Biaxial strain in the (001) plane required for a target volume per atom in Mg3Cd2O5 (Immm)

Target: a volume per atom of 11.23 Å³ for Mg3Cd2O5 (Immm), within 0.02 Å³. Variable: biaxial strain in the (001) plane. Method: MACE-MPA-0+D3(BJ) in MACE. Runs are available only at 0, +1, +2 and +3 %.

The search begins at 0 %, with a result of 10.96 Å³. Stretching a crystal usually gives it more volume. With the value too low, the next run uses +2 % and gives 11.24 Å³. This is within tolerance. The search ends.